We ask which of 15 crystals that contain yttrium has a formation energy of −3.2024 eV/atom, within 0.1000 eV/atom, and calculate the formation energy one candidate at a time with PBEsol in VASP 6.6.1.

For every candidate, we know the mean atomic mass in advance, as the table shows.

```
candidate	mean atomic mass (u)
YAgSO (Pmm2)	61.2
Y2V2AlSb (Amm2)	71.4
Y2Sc2InN5 (R-3m)	45.3
YGaO3 (Pnma)	41.3
Y3BiSe2O4 (Amm2)	69.8
Y2AlGa2N5 (Cm)	41.4
YFeNi4 (P-6m2)	63.3
YScInN3 (Pmmm)	48.5
Y5AlN6 (P-6m2)	46.3
YAl3O6 (R-3)	26.6
Lu2Y3AlO9 (P31m)	52.5
YTaSi2O8 (I-4)	37.8
YScAlGaN4 (Pm)	35.8
Y2Ni2BiSb (R3m)	104.3
LaYSb2 (P4/mmm)	117.8
```

Among crystals that contain yttrium, a higher mean atomic mass mostly goes with a higher formation energy, according to earlier results. The search uses this to pick the next candidate.

The first candidate is YTaSi2O8, and its formation energy comes out as −3.0391 eV/atom.

Since the value lies above the target, we choose a lower mean atomic mass and calculate YScAlGaN4 (35.8 u), which gives −1.3021 eV/atom.

Against expectation from the mean atomic mass, the value for YScAlGaN4 lies further from the target. We carry on with the search. Since the value lies above the target, we choose a lower mean atomic mass and calculate YAl3O6 (26.6 u), which gives −3.2466 eV/atom.

It is the crystal the search is after, so no further candidate is checked.